Using PBE in SIESTA, I vary the biaxial strain in the (001) plane until the volume per atom of TiO2 (I4_1/amd) is 11.593 Å³ to within 0.010 Å³. The settings open to me are -2, -1, 0, +1 and +2 %, and nothing else.

First setting tried: -1 %. Result: 11.630 Å³. Result is too high. From physics, stretching a crystal usually gives it more volume. Next I ran -2 %, and it gave 11.596 Å³. Close enough to 11.593 Å³. Search done.